# Screening crystals of space group R3m for a target band gap

The goal was to identify which of 10 crystals of space group R3m has a band gap of 0.274 eV to within 0.050 eV. For this purpose, the band gap was calculated with LDA in Quantum ESPRESSO 7.5, one candidate after another. The structures entering the calculations were taken from an earlier relaxation with PBEsol.

The mean atomic mass of each candidate is already known and is listed in the following table.

| candidate | mean atomic mass (u) |
|---|---|
| Cs2TeBr3Cl3 | 82.2 |
| Ga5As3P2 | 63.5 |
| Zn2AuIrGe2 | 110.9 |
| CdHg4S5 | 107.5 |
| CuAgBr2 | 82.8 |
| In5As3P2 | 86.1 |
| ZnBeTeSe | 70.2 |
| AlFeAs2O6 | 32.9 |
| Al5As3P2 | 42.2 |
| NiCuRu2 | 81.1 |

The choice of candidates was guided by earlier results for crystals of space group R3m, in which a higher mean atomic mass mostly goes together with a smaller band gap.

1. The search started with Cs2TeBr3Cl3, whose band gap comes out as 2.173 eV.
2. As the value lies above the target, the search continued with Zn2AuIrGe2, which has a higher mean atomic mass of 110.9 u and gives 0.000 eV.
3. A straight line through the last two results puts the target at a mean atomic mass of about 107.3 u. Of the candidates left, CdHg4S5 comes nearest, with 107.5 u. It gives 0.000 eV.
4. The value falls short of the target, and we therefore selected In5As3P2, whose mean atomic mass of 86.1 u is lower. Its calculation gives 0.000 eV.
5. This is below the target, so we turned to a crystal with a lower mean atomic mass, namely CuAgBr2 (82.8 u), which gives 0.247 eV.

With agreement within the tolerance, this crystal is the one sought, found after five runs.